To find which of 9 crystals that contain iron came to a shear modulus of 83 GPa, within 1 GPa, candidates were calculated singly in SevenNet with SevenNet-0.

Below, each candidate is listed with its volume per atom, taken from earlier calculations.

| candidate | volume per atom (Å³) |
|---|---|
| Ca2MnFeSi2 (P-4m2) | 19.49 |
| Fe5Ni3 (Cmmm) | 11.44 |
| Fe2Ni2PdPt3 (Cmmm) | 13.52 |
| FeCo3Ni4 (P2/m) | 10.90 |
| Fe2NiRu (R-3m) | 11.75 |
| HfFePb (P-62m) | 19.53 |
| Fe2Co3Pd3 (R-3m) | 13.05 |
| FePd (WC type) | 14.05 |
| Fe3NiB4 (Pm) | 7.93 |

Earlier results for crystals that contain iron showed that those with a larger volume per atom mostly had a lower shear modulus, and this guided the choice of candidates.

For the first candidate, Fe2Co3Pd3, the result was 33 GPa. The value lay below the target, so Fe3NiB4, with a smaller volume per atom (7.93 Å³), followed. It gave 83 GPa. The search ended here, since this was the crystal that had been sought.